# Choice of biaxial strain in the (10-10) plane to reach a specified volume per atom for HfTiN2 (P-6m2)

The question addressed here is which biaxial strain in the (10-10) plane gives HfTiN2 (P-6m2) a volume per atom of 10.178 Å³, to within 0.020 Å³. Runs are carried out with PBEsol in VASP. Calculations can be run only at the following settings: -3, -2, -1 and 0 %.

At 0 %, the starting point, the result is 10.653 Å³. The value so far is too high. Since stretching a crystal usually gives it more volume, the next setting lies on the side this indicates, and -1 % gives 10.496 Å³.

A straight line through the last two runs reaches the target at about -3.0 %. The nearest available setting is -3 %, which gives 10.188 Å³. That lies within tolerance of the target of 10.178 Å³, and the search stops after three runs.